Sought here is the pressure at which NiGe (Pnma) attains a lattice parameter a of 5.4064 Å, within 0.0040 Å, as calculated with PBE in SIESTA 5.4.2. At present, runs can be set up at 0, 3, 6 and 9 GPa only.

With the first setting, 0 GPa, the value is 5.4395 Å. It is known that pressure usually shortens the lattice parameters. As the current value is too high, the next setting is 3 GPa, and it gives 5.4084 Å. The target of 5.4064 Å is met within the tolerance, and no further runs are needed.